We seek the shear strain between [100] and [010] at which the minimum direct gap of ScAlGa2N4 (Pm) comes to 2.665 eV, within 0.009 eV. Each run is a calculation with PBEsol in VASP. Calculations can be run only at the settings 0, +2.25, +4.5 and +6.75 %.

We begin at 0 %. The result is 2.763 eV. With the first run at the edge of the range and its value too high, one side of the range is closed. The next run is at +2.25 %. Its value is 2.729 eV. The last two runs define a straight line. It meets the target at roughly +6.5 %, so the next run is at +6.75 %. The value is 2.581 eV. A straight line through the last two runs reaches the target at about +4.2 %. The nearest available setting is +4.5 %, and it gives 2.662 eV. This value is close enough to the target of 2.665 eV. No further run is needed.